### Transverse strain of Si5Ge (P3m1) as a function of strain along [0001] under uniaxial stress

Aim: to find the strain along [0001] under uniaxial stress at which the transverse strain of Si5Ge (P3m1) reaches 0.323 %, within 0.040 %. Method: Tersoff calculations in LAMMPS. The available settings are limited to -2, -1, +1 and +2 %, and each run uses one of these.

An initial run at +2 % returns -0.394 %. The current result is too low. It is known that a crystal that is stretched in one direction usually shrinks across it, so the search moves to +1 %, where the value is -0.200 %. A straight line through the last two runs reaches the target at about -1.7 %. The nearest available setting is -2 %, which gives 0.422 %. Bracket: -2 % to +1 %. Next run at -1 %, within the bracket: 0.208 %. At this point the search stops without success. The results for the adjacent settings -2 % and -1 % lie on either side of the target of 0.323 %, but neither is within the tolerance. Setting -2 % is the closer, with 0.422 %. Drawing a straight line between the two results gives about -1.5 % for the target.

All calculations performed are summarised in the following table, in chronological order.

| strain (%) | transverse strain (%) |
|---|---|
| 2 | -0.394 |
| 1 | -0.200 |
| -2 | 0.422 |
| -1 | 0.208 |